Finding a crystal with the wanted lattice thermal conductivity at 300 K among crystals of space group P3m1 that contain sulfur

To find which of 10 crystals of space group P3m1 that contain sulfur had a lattice thermal conductivity at 300 K of 11.08 W/(m K) (tolerance 0.30 W/(m K)), I calculated the lattice thermal conductivity at 300 K candidate by candidate using UPET with PET-OMat-S.

Each candidate's mean atomic mass was known in advance and is given here.

```
candidate   mean atomic mass (u)
Zn5HgSe2S4                 67.81
Cd2SeS                     83.96
Zn2BeSeS2                  47.14
Zn5CdSe2S4                 60.46
ZnCd5S6                    68.32
CdHgS2                     94.28
Cd3Se2S                    87.87
ZnCd3S4                    66.36
Cd3Te2S                   104.08
MgZn3S4                    43.59
```

In earlier results for crystals of space group P3m1 that contain sulfur, the lattice thermal conductivity at 300 K was mostly lower when the mean atomic mass was higher, which I used to pick the next candidate.

The first candidate was Cd3Se2S, and its lattice thermal conductivity at 300 K came out as 6.23 W/(m K). That was too low, so I took a crystal with a lower mean atomic mass next: Zn5CdSe2S4, with a mean atomic mass of 60.46 u. It gave 7.28 W/(m K). Since the value was too low, I went for MgZn3S4, with a lower mean atomic mass of 43.59 u. It came out at 14.94 W/(m K). Joining the last two results with a straight line gave about 52.09 u for the mean atomic mass needed. I picked Zn2BeSeS2 (47.14 u), the nearest one left, and got 7.57 W/(m K). After four runs, I stopped the search with nothing found. The target was 11.08 W/(m K). The results and the search rule put the wanted mean atomic mass between 43.59 u and 47.14 u, and no candidate left untried had a mean atomic mass there. The nearest we got was Zn2BeSeS2, with 7.57 W/(m K).